### Selecting from crystals of space group I-4 by volume per atom

Which of the 14 crystals of space group I-4 reaches a volume per atom of 19.971 Å³, within 0.800 Å³, follows from calculations with PET-MAD-S 1.6 in UPET, run for one candidate at a time.

The following table lists the mean atomic mass of each candidate, which is already known.

| candidate | mean atomic mass (u) |
|---|---|
| Ga2CuAgSe4 | 78.34 |
| GaAuGeTe4 | 121.39 |
| SiPbO4 | 49.88 |
| TaZn2BAs4 | 77.78 |
| LiGeBO4 | 22.05 |
| NaAuRe2O8 | 60.03 |
| K2CdSiSe4 | 66.82 |
| ScAl2InN4 | 33.72 |
| HfTiGe2O8 | 41.63 |
| LiAl2AgSe4 | 60.58 |
| ZnGa2Se4 | 74.39 |
| ZnBeSn2As4 | 76.44 |
| Cu2AgAsS4 | 54.77 |
| YAlAg2H8 | 28.31 |

Among crystals of space group I-4, a higher mean atomic mass mostly goes with a larger volume per atom, according to earlier results. The search uses this to choose candidates.

The first result, for NaAuRe2O8, is 14.066 Å³. The result falls short of the target. The search moves to a higher mean atomic mass and takes TaZn2BAs4 (77.78 u), which gives 20.659 Å³. TaZn2BAs4 gives 20.659 Å³ and thus meets the target. This ends the search after two runs.